### Screening crystals that contain iron by maximum atomic spin moment

The task is to find, among 8 crystals that contain iron, the one with a maximum atomic spin moment of 3.60 μB within 0.03 μB. Calculations with SCAN+rVV10 in VASP 6.6.1 treat the candidates one by one.

For each candidate, the mean nearest-neighbour distance is already known from earlier calculations:

| candidate | mean nearest-neighbour distance (Å) |
|---|---|
| Hf2FeNiO6 (R3) | 2.02 |
| FeO (rock salt) | 2.12 |
| TaFePb2O6 (Pmm2) | 2.01 |
| BiFeO3 (R3c) | 2.01 |
| FePt (P4/mmm) | 2.65 |
| FeS (rock salt) | 2.48 |
| Ti2FeNiO6 (R3) | 1.92 |
| FeNiPt2 (P2/m) | 2.60 |

Earlier results for crystals that contain iron show that those with a larger mean nearest-neighbour distance mostly have a smaller maximum atomic spin moment. This guides the choice of candidates.

1. The first result, for BiFeO3, is 3.96 μB.
2. The value is too high, so FeS, with a larger mean nearest-neighbour distance of 2.48 Å, comes next and gives 3.61 μB.

This crystal meets the target of 3.60 μB, so no further candidate follows.